Here there are 15 crystals of four elements, and the goal is the one whose mean nearest-neighbour distance comes to 2.440 Å, within 0.030 Å. Each candidate is calculated separately with PBEsol, using VASP.

To guide the choice, this is the mean atomic mass of every candidate, already known:

```
candidate	mean atomic mass (u)
NiPdPt2Si2 (P-4m2)	101.9
Al2B2SbP3 (Fmm2)	36.3
CuSbS2O8 (Pm)	31.5
CuAg2BN2 (I4/mmm)	53.0
SrCaMg2O8 (P-1)	25.4
LiZr2BiO6 (C2/m)	49.4
La4GaCuO8 (C2/m)	58.4
Li3Ni3AgO8 (R-3m)	28.9
VWSi3Ge (P4mm)	65.3
TiFeNiPt (P4mm)	89.4
HfSeSN2 (I-4m2)	63.5
YScGa2N4 (I-4)	41.2
BaMnAsP (I4/mmm)	74.5
Sr2VMnO6 (P4/mmm)	37.7
Fe3Co3Ni5Pt (Pm)	69.4
```

Earlier results for crystals of four elements show that a higher mean atomic mass mostly goes with a larger mean nearest-neighbour distance, and we use that to pick the next candidate. We start with CuSbS2O8, and its mean nearest-neighbour distance comes out as 1.578 Å. We're below the target, so we pick TiFeNiPt, whose mean atomic mass of 89.4 u is higher. That gives 2.453 Å. So this is the crystal we were looking for.